Search over 11 nitrogen interstitials for a defect formation energy of -2.5 eV, to within 0.2 eV. Calculations: PET-MAD-S 1.6 in UPET 0.3.1, one crystal at a time. From previous calculations, the maximum shift of a host atom of each candidate is as follows.

| candidate | crystal structure | defect | max. shift of a host atom (Å) |
|---|---|---|---|
| RhTe | NiAs type | N interstitial, cell of 33 atoms | 0.53 |
| CoSi2 | fluorite | N interstitial, cell of 49 atoms | 1.41 |
| Ti3TaSi4 | Pmmm | N interstitial, cell of 33 atoms | 0.36 |
| ZrPtSi | Pnma | N interstitial, cell of 25 atoms | 0.28 |
| TiN | rock salt | N interstitial, cell of 33 atoms | 0.65 |
| Hf4BN3 | Pm-3m | N interstitial, cell of 33 atoms | 0.27 |
| Pd6Si2Ge | P3 | N interstitial, cell of 28 atoms | 0.38 |
| SrPd2 | cubic Laves | N interstitial, cell of 25 atoms | 0.40 |
| NaAg2 | cubic Laves | N interstitial, cell of 25 atoms | 0.40 |
| ThGa | Pnma | N interstitial, cell of 33 atoms | 0.20 |
| ZrN | I4/mmm | N interstitial, −0.75% biaxial strain in the (001) plane, cell of 33 atoms | 0.33 |

For nitrogen interstitials, a larger maximum shift of a host atom has mostly gone with a higher defect formation energy in earlier results. This guides the choice here. For the N interstitial in TiN, taken first, the calculated defect formation energy is 4.5 eV. Since the last result is too high, tried the N interstitial in ThGa (a smaller maximum shift of a host atom, 0.20 Å) and got -2.4 eV. This is the crystal sought (target -2.5 eV). Search stopped after two runs.